Among 16 crystals that contain sulfur, which one has a band gap of 2.407 eV, within 0.080 eV? We calculate the band gap one candidate at a time with HSE06@PBE in GPAW 26.7.0. Before any of this, the structures had been relaxed with a different method, PBEsol. For every candidate the mean atomic mass is already known, and here it is:

| candidate | structure | mean atomic mass (u) |
|---|---|---|
| CsCSN | Pnma | 47.75 |
| MgBeHgS3 | P3m1 | 55.01 |
| LuBS3 | R-3c | 56.39 |
| Ge3Sn3Te3SeS2 | Cm | 91.66 |
| Cd6Te2SeS3 | Pmm2 | 92.07 |
| Zn4Te2SeS | P-42m | 78.47 |
| Zn4Pb4SeS7 | Cm | 87.11 |
| HfSn3S8 | R-3m | 65.92 |
| Zn8SeS7 | P3m1 | 51.65 |
| ZnCd2S3 | C2 | 64.40 |
| ZnBeTeS | Cm | 58.51 |
| CaPbS2 | R-3m | 77.85 |
| K2S | antifluorite | 36.75 |
| Si2SnS3O3 | P1 | 35.45 |
| Zn2Cd4SeS5 | P3m1 | 68.31 |
| Zn2Cd2Se3S | Fmm2 | 78.07 |

What guides the choice is a trend in earlier results for crystals that contain sulfur: where the mean atomic mass is higher, the band gap is mostly smaller. Our first pick is Zn8SeS7. It comes out at 2.754 eV. The value lies above the target. A crystal with a higher mean atomic mass should help, so LuBS3 (56.39 u) is next, giving 3.254 eV. Contrary to the rule of thumb, LuBS3 ends up further from the target. Clearly more than the mean atomic mass matters, but the search continues. We're above the target, so we pick Zn2Cd4SeS5, whose mean atomic mass of 68.31 u is higher. That gives 1.603 eV. The linear estimate from the last two results is a mean atomic mass of about 62.51 u. Of those left, ZnCd2S3 is nearest, with 64.40 u, and it comes out at 2.367 eV. So this is the crystal we were looking for.